**Zn4Si2GeSnN8 (P1): finding the strain along [100] under uniaxial stress that gives a chosen effective hole mass**

At what strain along [100] under uniaxial stress does the effective hole mass of Zn4Si2GeSnN8 (P1) reach 0.638 mₑ, within 0.004 mₑ? Calculations with PBE in GPAW 26.7.0 answer this question. Runs are possible at -3, -2, -1 and 0 % and at no other setting.

We begin at -2 %. The result is 0.681 mₑ. The value exceeds the target. To learn the direction, we try -1 %, which gives 0.655 mₑ.

The last two runs define a straight line. It meets the target at roughly -0.3 %, so the next run is at 0 %. The value is 0.637 mₑ. This value is close enough to the target of 0.638 mₑ. No further run is needed.